To find a crystal among 13 crystals of space group R3m whose Young's modulus equals 35.4 GPa within 7.0 GPa, we calculated the Young's modulus candidate by candidate using PET-OMat-S in UPET 0.3.1.

Earlier calculations provide the mean nearest-neighbour distance for each candidate, and these values are collected in the following table.

| candidate | mean nearest-neighbour distance (Å) |
|---|---|
| Si9Ge | 2.370 |
| ZrNbSiB | 2.427 |
| ZnSiSb2 | 2.618 |
| CoCuPt2 | 2.582 |
| Al6GaSb2As5 | 2.509 |
| FeNiPdPt | 2.559 |
| MgZnSe2 | 2.511 |
| NiAgAsBr | 2.522 |
| Ta3Mn3Al2 | 2.580 |
| HfAlSiC | 2.316 |
| TaVMoC2 | 2.116 |
| Mg4Zn3CdTe8 | 2.734 |
| CdPb4Te4Se | 3.163 |

Earlier results for crystals of space group R3m show that those with a larger mean nearest-neighbour distance mostly have a lower Young's modulus, and this trend guided the choice among the candidates. The search started with ZnSiSb2, whose Young's modulus comes out as 46.4 GPa. This is above the target, so we turned to a crystal with a larger mean nearest-neighbour distance, namely Mg4Zn3CdTe8 (2.734 Å), which gives 38.3 GPa. This crystal is therefore the one sought, and the search ended after two runs.